The task is to find the pressure at which CdAg (CsCl type) has a Drude plasma energy of 9.315 eV, within 0.004 eV. Calculations with PBEsol in the unnamed plane-wave code provide the answer. For this task, you pick your runs from 0, 1.5, 3 and 6 GPa and from nothing else.

You start at 0 GPa and obtain 9.244 eV. The first value is too low, and the setting behind it already lies at the edge of the range. The remaining candidates all lie on one side, and 1.5 GPa comes next. It yields 9.304 eV.

Still short of the target, you push on to 3 GPa. The result is 9.313 eV. The value is within the tolerance, and the search ends after three runs.

Here are all the runs so far, listed in the order in which they were done.

| pressure (GPa) | Drude plasma energy (eV) |
|---|---|
| 0 | 9.244 |
| 1.5 | 9.304 |
| 3 | 9.313 |